Search among crystals of space group C2/c for a given band gap

Question: which of the 13 crystals of space group C2/c has a band gap of 1.861 eV, within 0.100 eV? The band gap is calculated with PBEsol in Quantum ESPRESSO, one candidate at a time. All structures were first relaxed with PBE.

The table gives the known mean atomic mass of each candidate.

```
candidate,mean atomic mass (u)
Ca3Al2N4,26
YScSi2O7,27
ZrTa2C3,82
TiSiGe,50
InAuO3,72
Hg2As3I,125
AuAsO4,56
Ca3Ga2N4,35
TaNbAg2O6,59
YNbO4,41
KFeTe2,88
Ca3In2N4,45
Ca3Sc2N4,30
```

Trend for crystals of space group C2/c from earlier results: higher mean atomic mass, mostly smaller band gap. The candidates are chosen accordingly.

First, KFeTe2. Result: 0.219 eV. The result falls short of the target. Next: AuAsO4, whose mean atomic mass is lower (56 u). Result: 1.781 eV. AuAsO4 meets the target with 1.781 eV, after two runs.